At which biaxial strain in the (001) plane does the volume per atom of ZnCd2S3 (C2) reach 23.61 Å³, within 0.04 Å³? Calculations with Stillinger-Weber in LAMMPS answer this. The available settings are limited to -1, 0, +1 and +2 %.

At -1 %, the first result is 22.80 Å³. It is known that stretching a crystal usually gives it more volume. The value so far being too low, +1 % was chosen next and gave 23.36 Å³. A linear estimate from the last two results puts the target near +1.9 %. The closest setting is +2 %, which gives 23.63 Å³. The target of 23.61 Å³ is met within the tolerance, and the search is complete.